**Finding the pressure at which Sc2AlInN4 (Pmmm) reaches a chosen change in volume per atom**

We want to know the pressure for which the change in volume per atom of Sc2AlInN4 (Pmmm) comes to -2.18 % within 0.30 %. Calculations with PBEsol, carried out in Quantum ESPRESSO, will tell us. For this task, the runs have been set up at 5, 10, 15 and 20 GPa and at no other settings.

As a starting point we take 15 GPa, and the result is -6.09 %. Because the result is too low and a single run says nothing about the direction, we add a run at 20 GPa. The result is -7.75 %. The linear estimate based on the last two runs is about 3.2 GPa. Since 5 GPa is the nearest setting we have, we run there and find -2.26 %. This result is within the tolerance, which completes the search.